Density of Si3Ge4Sn (P-43m) as a function of biaxial strain in the (111) plane

We look for the biaxial strain in the (111) plane that gives Si3Ge4Sn (P-43m) a density of 4.332 g/cm³, to within 0.006 g/cm³. Each run is a GFN1-xTB calculation in tblite 0.8.0. We may pick from -2.25, -1.5, -0.75 and 0 %. No other setting can be run.

The search begins at 0 %, with a result of 4.256 g/cm³. We know that stretching a crystal usually lowers its density. The current value is too low. This points to −0.75 % as the next setting. The result is 4.295 g/cm³.

The linear estimate from the last two runs is −1.46 %. Nearest to that is −1.5 %, which gives 4.335 g/cm³. This is within the tolerance. The search ends.